Calculations with r2SCAN in VASP are used to determine the share of W replaced by In at which W (bcc) has a volume per atom of 18.0 Å³, within 0.4 Å³. Runs can be carried out at 0, 25, 50, 75 and 100 %, and at no other settings.

At 25 %, the initial calculation yields 16.9 Å³. This is below the target, and a single run does not show in which direction to move, so a second run is made at 0 %. It gives 16.0 Å³. A linear estimate based on the last two results gives about 56 %. At 50 %, the nearest available setting, the value is 17.9 Å³. This lies within the tolerance, and the search ends.